This search looks for the share of S replaced by Se that gives Sc4S3O3 (R32) a density of 4.1 g/cm³ ± 0.1 g/cm³. The runs are made with SevenNet-l3i5 in SevenNet 0.13.0. Results can be obtained at 0, 33.3, 66.7 and 100 % only.

At 33.3 %, the first calculation gives 3.7 g/cm³. The result lies below the target. The direction is not yet known from a single run. A second run at 0 % gives 3.3 g/cm³. A linear estimate from the last two runs puts the target at about 67 %. The closest setting on offer is 66.7 %. It gives 4.1 g/cm³. This is within the tolerance of the target. The search ends with three runs in total.